Finding the strain along [100] under uniaxial stress that gives BaPO3 (P2_1/c) a chosen minimum direct gap

In this example we want to find the strain along [100] under uniaxial stress at which the minimum direct gap of BaPO3 (P2_1/c) comes to 6.662 eV, within 0.006 eV. We answer this with calculations using HSE06@PBE in GPAW. The structures used here were not relaxed with the same method but had been relaxed beforehand with PBEsol. Only -1.5, 0, +1.5 and +3 % are available as settings for the runs, and any answer must be chosen from among them.

Our first calculation, at 0 %, yields 6.634 eV. That lies below the target, and one run alone cannot tell us the direction. A second run at +1.5 % gives 6.595 eV. If we draw a straight line through the two most recent results, it meets the target near -1.1 %. We therefore run at -1.5 %, the closest available setting, and get 6.665 eV. This is close enough to 6.662 eV to count as a match, so no further runs are needed. In total we made three runs.

It helps to see the runs side by side, so the table that follows collects them in the order we ran them.

| strain (%) | minimum direct gap (eV) |
|---|---|
| 0 | 6.634 |
| 1.5 | 6.595 |
| -1.5 | 6.665 |